We want the lattice parameter c of Ga4AsP3 (Amm2) to equal 11.1287 Å, within 0.0030 Å. The setting we vary is the share of Ga replaced by Al. Each run is a PBE calculation in GPAW. Only the following settings can be chosen for a run: 0, 25, 50, 75 and 100 %.

First we try 0 %. We obtain 11.1946 Å. The first run sat at one end of the range of settings, and its result came out too high. That leaves settings on one side only. The next run, at 25 %, gives 11.1754 Å. Let us use a straight line through the last two results. It suggests about 86 %. The closest setting we can run is 75 %. The result there is 11.1415 Å. A linear estimate from the last two runs points to about 94 %. We cannot use that exact value. The closest setting is 100 %, and it gives 11.1306 Å. That is what we wanted. The target of 11.1287 Å is reached within the tolerance, and the search ends after four runs.